At which pressure does the density of MgZn2SnO4 (C2/m) come to 6.2 g/cm³? The tolerance is 0.1 g/cm³. Runs are done with r2SCAN in VASP 6.6.1. The available settings are 0, 4, 8 and 12 GPa. No others can be run.

Run 1, at 0 GPa: 6.0 g/cm³.
The result is too low. From physics, pressure raises the density. That points to 4 GPa as the next setting. 4 GPa gives 6.2 g/cm³.
This is close enough. The search is complete after two runs.